Task: find the biaxial strain in the (001) plane that brings the minimum direct gap of BaZrO3 (cubic perovskite) to 5.168 eV. The result may deviate by 0.020 eV. We compute with HSE06@PBE in GPAW 26.7.0. Before these calculations, the structures had been relaxed with PBE. The available settings are 0, +1.5, +3 and +4.5 %. No others can be used.

A run at +1.5 % comes first. It returns 5.118 eV. The value is too low. With one run, the direction is unclear. We add a run at +3 %, with result 5.008 eV.

This moved away from the target. We turn around and try 0 %. The value is 5.234 eV. Setting 0 % and setting +1.5 % sit next to each other. Their results enclose 5.168 eV. Neither is within the tolerance. We report +1.5 %, which gives 5.118 eV. The target would be reached at about +0.9 % by linear interpolation.